At which biaxial strain in the (001) plane does the strain normal to the plane of Li2CN2 (I4/mmm) come to 0.87 %, within 0.20 %? This is answered by PBEsol calculations carried out in ABINIT. The settings available for runs are limited to -3, -1.5, +1.5 and +3 %.

At +3 %, a value of -1.92 % is obtained. It is known that a crystal that is stretched in a plane usually gets thinner across it. With the current value too low, +1.5 % was therefore chosen next, and -0.95 % was obtained. From a straight line through the last two results, the target is expected at about -1.3 %. The run at -1.5 %, the nearest possible, gives 0.92 %. This result lies within the tolerance of the target value, so no further runs were made.